Matching a chosen density within crystals that contain oxygen

The question is which of 10 crystals that contain oxygen has a density of 7.579 g/cm³, to within 0.100 g/cm³. The density is calculated for one candidate at a time with revPBE+D3(BJ) in CP2K.

Each candidate's mean atomic mass is already on hand and is given in the table below.

\begin{tabular}{lr}
\hline
candidate & mean atomic mass (u) \\
\hline
AlInO3 (P6\_3/mmc) & 38 \\
Mg3ZnO4 (P4/mmm) & 25 \\
AlGaIn2O6 (P-6m2) & 42 \\
Cd2As2O7 (C2/m) & 44 \\
AlGaIn2O6 (R3) & 42 \\
BaPbO2 (Pma2) & 94 \\
Hg2GeSnO5 (P3m1) & 75 \\
Ca4BiSbO (I4mm) & 72 \\
Si2GeSnO8 (Pmmm) & 31 \\
Si2SnO6 (C2) & 30 \\
\hline
\end{tabular}

Earlier results for crystals that contain oxygen show that those with a higher mean atomic mass mostly have a higher density, which guides the choice here.

A first run on Si2SnO6 returns a density of 3.723 g/cm³.

As the result is below the target, the next candidate should have a higher mean atomic mass. BaPbO2, at 94 u, comes out at 7.575 g/cm³.

This crystal is the one sought, and the search ends.